The question addressed here is which biaxial strain in the (0001) plane brings the mean nearest-neighbour distance of MgZn5O6 (P3m1) to 1.9720 Å, to within 0.0010 Å, and it is answered by a series of CHGNet 0.3.0+D3(BJ) calculations with the chgnet package. Runs are available at -2, -1, 0, +1 and +2 % and at no other setting.

At 0 %, the starting point of the search, the result is 1.9846 Å. As the current result is too high and stretching a crystal usually moves its atoms apart, the search continues on the side this indicates, with -2 %. That run gives 1.9717 Å. The target of 1.9720 Å is thus met within the tolerance, which concludes the search. Interpolation between the results places the exact value of 1.9720 Å at about -1.95 %.